Search among crystals that contain hafnium for a set effective electron mass

Among 9 crystals that contain hafnium, one with an effective electron mass of 0.19 mₑ (tolerance 0.03 mₑ) is sought. The effective electron mass is calculated candidate by candidate using PBE in VASP. The candidates and their band gap, taken from earlier calculations, are shown below.

```
candidate	structure	band gap (eV)
ZrHfSiSnO8	Pmm2	3.38
HfTiGe2O6	Fm-3m	1.66
HfGe3F10	Pmmm	2.71
Hf2Pt2SeS7	Cm	0.60
Hf3TiS8	P-4m2	0.37
ZrHfMo2O8	P2/m	0.70
ZrHf3O8	C2/c	4.40
Hf2GeO6	C222	4.35
HfTi2Pb3O9	P4mm	1.77
```

In earlier results for crystals that contain hafnium, those with a larger band gap have mostly had a larger effective electron mass. This trend, which holds for crystals that contain hafnium, is used to guide the choice.

The search starts with Hf2GeO6, which gives 0.64 mₑ.

Too high, so HfTi2Pb3O9 is chosen next for its smaller band gap of 1.77 eV. Its result is 0.93 mₑ.

Against expectation, the value for HfTi2Pb3O9 is further from the target, so the band gap is only part of the picture. As the result is too high, the search moves to a smaller band gap, choosing Hf3TiS8 (0.37 eV). This gives 0.20 mₑ.

This crystal is therefore the one that was looked for, and no further candidates need checking.